Finding the biaxial strain in the (0001) plane that gives Co11Pd3 (P3m1) a chosen mean nearest-neighbour distance

For Co11Pd3 (P3m1), the task is to find the biaxial strain in the (0001) plane at which the mean nearest-neighbour distance equals 2.441 Å to within 0.001 Å. The runs below are PBEsol calculations done in Quantum ESPRESSO 7.5. The runs can only be made at the following settings: -2.4, -1.2, 0, +1.2 and +2.4 %.

A first calculation at +1.2 % yields 2.447 Å.

We know that stretching a crystal usually moves its atoms apart. With the current value too high, this points to 0 % as the next setting, which gives 2.441 Å.

With this result close enough to 2.441 Å, the search ends after two runs.